### Determination of the biaxial strain in the (001) plane that gives W2Se3S (Cm) a prescribed minimum direct gap

The minimum direct gap of W2Se3S (Cm) depends on the biaxial strain in the (001) plane. The setting at which it reaches 1.438 eV, within 0.007 eV, is located here by calculations with r2SCAN+D3(BJ) in VASP. The available settings are restricted to 0, +0.8, +1.6 and +2.4 %, and no intermediate values can be computed.

The initial run is made at 0 %. It gives 1.587 eV. The next run uses +1.6 % and gives 1.519 eV. It was chosen because the first run, at a setting at one end of the range, had given a value that was too high, which left only settings on one side.

The previous step was in the correct direction but insufficient. Continuing to +2.4 % gives 1.437 eV. This result agrees with the target of 1.438 eV within the tolerance, and the search ends after three runs. If one interpolates between the runs, the setting for exactly 1.438 eV is about +2.390 %.